The question: at which biaxial strain in the (0001) plane does the density of GaBPN (P3m1) reach 4.282 g/cm³, within 0.020 g/cm³? Calculations with r2SCAN in VASP 6.6.1 answer it. Only the settings -3, -1.5, 0, +1.5 and +3 % are open to us.

The first run, at 0 %, gives 4.412 g/cm³.

At this point the value is too high. A known fact helps here: stretching a crystal usually lowers its density. It points the search toward +1.5 %. The value for +1.5 % is 4.296 g/cm³. This falls within the tolerance. No further runs are needed.